At which biaxial strain in the (001) plane does the density of Cu2ZnSnSe4 (I-4) reach 5.575 g/cm³, within 0.008 g/cm³? Calculations with r2SCAN in the unnamed plane-wave code answer this. No settings other than -2, -1, 0, +1 and +2 % are available for runs.

First run at 0 %: 5.634 g/cm³. The value so far is too high. Since stretching a crystal usually lowers its density, the next run uses +1 %, which gives 5.591 g/cm³. The change was in the right direction but insufficient, so +2 % is next: 5.552 g/cm³. No available setting gives 5.575 g/cm³ within the tolerance. It falls between the results for +1 % and +2 %, and the closer of these is +1 %, with 5.591 g/cm³. Linear interpolation suggests about +1.4 %.